Using PBEsol in the unnamed plane-wave code, we determine at which pressure the density of CdTe (zinc blende) comes to 5.59 g/cm³, within 0.03 g/cm³. For this question, results exist at -2, -1, 0, 0.3, 3, 5, 7.5 and 10 GPa only.

A first calculation at −1 GPa yields 5.69 g/cm³.

Because pressure raises the density, a result that is too high tells us which side to search on. The next run uses −2 GPa and gives 5.52 g/cm³.

The search ends without a match. Settings −2 GPa and −1 GPa sit next to each other and their results enclose 5.59 g/cm³, yet both fall outside the tolerance. The best available choice is −2 GPa, giving 5.52 g/cm³, and a straight line between the two results would reach the target near −1.59 GPa.